Using LDA in GPAW, I searched 14 crystals of four elements for a formation energy of -2.941 eV/atom, within 0.080 eV/atom, one calculation at a time. Each candidate's mean atomic mass was available before the search:

```
candidate,mean atomic mass (u)
Ga3AsPN (P3m1),54.85
Y2ScAlN4 (P-42m),38.22
GaInAg2Te4 (Fmm2),113.84
AlGaIn2O6 (P-6m2),42.23
ReMoSe2S2 (P3m1),84.04
Ca2TiSnO6 (P4/mmm),34.27
Al3In3Sb5As (P3m1),92.43
Na2Au2TeSe (P4mm),107.75
HfSiN2O (Cc),50.12
Cs2NiAsI (Ima2),105.27
Cu2ZnSnS4 (I-42m),54.93
Sr3CaZn2N4 (Amm2),48.97
CdFeSb2S2 (Pm),79.32
AlInCu2O4 (C2/m),41.61
```

In earlier results for crystals of four elements, a higher mean atomic mass is mostly paired with a higher formation energy. I used that pattern to decide which candidate to try. I started with CdFeSb2S2, which gives -0.284 eV/atom. The result is above the target, so I picked Ca2TiSnO6, whose mean atomic mass is lower at 34.27 u. It gives -2.943 eV/atom. That value is what I was looking for, so the search ends with this crystal.